## Finding the share of Na replaced by Li that gives NaNO2 (Imm2) the wanted band gap

The question addressed here is at which share of Na replaced by Li the band gap of NaNO2 (Imm2) reaches 2.10 eV, within 0.02 eV, and calculations with Quantum ESPRESSO 7.5 at the PBEsol level are used to answer it. The geometries entering these calculations stem from an earlier relaxation with PBE. It should be kept in mind that the available settings are limited to 0, 33.3, 66.7 and 100 %.

The search begins at 0 %, where the result is 2.41 eV. A value that is too high at the very end of the range leaves only the settings on one side to be tried, and the search accordingly moved to 33.3 %, where the result was 2.20 eV. Continuing in the same direction, the next run at 66.7 % returns 2.14 eV. Linear estimation from the two most recent results places the target near 89 %. The closest setting on offer is 100 %, where the result is 2.10 eV. Since this meets the target of 2.10 eV within the tolerance, the search ended here, having required four runs in all.

For reference, the table below lists every run discussed so far, arranged in the sequence in which it was performed.

```json
[
  {"share replaced (%)": 0, "band gap (eV)": 2.41},
  {"share replaced (%)": 33.3, "band gap (eV)": 2.20},
  {"share replaced (%)": 66.7, "band gap (eV)": 2.14},
  {"share replaced (%)": 100, "band gap (eV)": 2.10}
]
```